### Searching films that contain scandium for a chosen minimum direct gap

We search 11 films that contain scandium for one with a minimum direct gap of 1.220 eV, within 0.100 eV. One candidate at a time is calculated with PBE in the unnamed plane-wave code.

From earlier calculations, the mean nearest-neighbour distance of every candidate is already known:

| candidate | crystal structure | film | mean nearest-neighbour distance (Å) |
|---|---|---|---|
| Y2Sc3AlN6(010) | C2/m | 14.6 Å | 2.17 |
| ScAlMgO4(11-20) | R3m | 4.9 Å | 1.91 |
| Y2Sc3N5(110) | I4/mmm | 4.7 Å | 2.18 |
| Sc2AlN3(110) | I4/mmm | 11.0 Å | 2.08 |
| ScTaO4(010) | C2/c | 5.4 Å | 1.90 |
| ScAl3Ga2N6(010) | C2/m | 13.4 Å | 2.01 |
| ScAlIn2N4(010) | Cm | 6.9 Å | 1.97 |
| YScInN3(010) | Imm2 | 7.1 Å | 2.29 |
| ScAlGaN3(010) | C2/c | 13.9 Å | 2.06 |
| CuScO2(11-20) | P6_3/mmc | 4.9 Å | 1.89 |
| YSc4N5(100) | C2/m | 18.8 Å | 2.17 |

The choice is guided by earlier results for films that contain scandium. In these, the crystals with a larger mean nearest-neighbour distance mostly have a smaller minimum direct gap. Starting with ScAlMgO4(11-20), we obtain 3.323 eV. This is too high, so the next candidate should have a larger mean nearest-neighbour distance. We take Y2Sc3AlN6(010), whose mean nearest-neighbour distance is 2.17 Å. It gives 0.521 eV. Linear estimate: a mean nearest-neighbour distance of about 2.11 Å. Nearest candidate left: Sc2AlN3(110), with 2.08 Å. Result: 0.730 eV. This is too low, so the next candidate should have a smaller mean nearest-neighbour distance. We take ScAl3Ga2N6(010), whose mean nearest-neighbour distance is 2.01 Å. It gives 0.438 eV. Here the rule of thumb fails. The result for ScAl3Ga2N6(010) moved away from the target, so the mean nearest-neighbour distance is not the whole story. We keep searching. To raise the result, we choose a smaller mean nearest-neighbour distance. The candidate ScAlIn2N4(010) (1.97 Å) gives 1.244 eV. The value is within the tolerance. This crystal is therefore the one sought, and the search ends after five runs.